At which strain along [100] under uniaxial stress does the density of Ba3HfTi2O9 (Cmmm) come to 6.71 g/cm³, within 0.01 g/cm³? We answer this with MACE-MPA-0 calculations in MACE. The workflow supports runs at -2, -1, 0, +1 and +2 % and at no other settings.

At +2 %, the first run gives 6.64 g/cm³. The value so far is too low. Since stretching a crystal usually lowers its density, the next setting to try is +1 %, which gave 6.68 g/cm³. The linear estimate from the last two runs is about +0.2 %. The nearest setting we can use is 0 %, and it gives 6.71 g/cm³. This meets the target of 6.71 g/cm³ within the tolerance, so no further runs are needed.